For Ni2SiGe (Pmn2_1), we look for the strain along [100] under uniaxial stress that brings the uniaxial stress to -0.7 GPa, within 0.1 GPa. Each run uses PET-OMAD-S in UPET 0.3.1. Here the calculations cover -2, -1, +1 and +2 % and no other settings.

The first run, at +2 %, gives 1.1 GPa. Right now we are too high. Here the physics helps: more stretching needs more tensile stress. That points us to -1 %, which gives -0.5 GPa. That step goes the right way but not far enough, so we push on to -2 %, which gives -1.0 GPa. Between -2 % and -1 % there is no other setting, and the target of -0.7 GPa lies between their results. Neither is within the tolerance, so we report the closer one, -1 %, with -0.5 GPa. Linear interpolation puts the target at about -1.4 %.